How to tune the mean nearest-neighbour distance of W2MoSi3Ge3 (Cm) through the strain along [001] under uniaxial stress

We look for the strain along [001] under uniaxial stress at which W2MoSi3Ge3 (Cm) has a mean nearest-neighbour distance of 2.6275 Å. A result within 0.0020 Å of this counts as a match. All runs use PBEsol in GPAW. The settings available to us are limited to -1.5, -0.75, 0, +0.75 and +1.5 %, so the search has to stay within these values.

To start, we run the calculation at −1.5 %. It gives 2.5915 Å.

The value so far is too low. We know that stretching a crystal usually moves its atoms apart, so the next setting should lie on the side this points to. We try 0 %, which gives 2.6138 Å.

A linear estimate from the last two runs puts the target at about +0.92 %. The nearest setting we can use is +0.75 %, which gives 2.6224 Å.

A straight line through the last two runs reaches the target at about +1.19 %. The nearest setting available is +1.5 %, and it gives 2.6281 Å.

This is close enough to the target of 2.6275 Å, so the search ends after four runs.